Which of 11 crystals that contain molybdenum has an effective electron mass of 1.8 mₑ, within 0.1 mₑ? Candidates are run in turn with r2SCAN in VASP. All structures were first relaxed with PBEsol and then used as input. The candidates and their band gaps, as obtained in earlier calculations, are listed here.

```
candidate    structure  band gap (eV)
BaMo2Se2O11     Cmc2_1          2.761
CrAgMoBiO8         I-4          1.321
SrMoO4          I4_1/a          4.100
BaMgWMoO8          I-4          3.652
CaMo2PbO8          I-4          2.922
MoPbO4          I4_1/a          2.833
BaSrWMoO8          I-4          4.433
MoTe2O9           Cmmm          0.776
NaLaMoO5        P4/nmm          3.346
AgMo2BiO8          I-4          2.275
CrMoO6            Amm2          1.685
```

For crystals that contain molybdenum, earlier results link a larger band gap to a mostly larger effective electron mass. The next candidate is chosen on that basis. The search begins with SrMoO4, for which the result is 2.5 mₑ. Since the result is above target, NaLaMoO5 is chosen for its smaller band gap of 3.346 eV. It gives 7.8 mₑ. The value for NaLaMoO5 went the wrong way, which shows that band gap is not all that counts. The search proceeds. Since the result is above target, MoTe2O9 is chosen for its smaller band gap of 0.776 eV. It gives 0.4 mₑ. A straight line through the two latest points meets the target near a band gap of 1.262 eV, so CrAgMoBiO8 (1.321 eV) is chosen. Result: 1.7 mₑ. That matches the target of 1.8 mₑ, so this crystal is the one sought. The search is complete after four runs.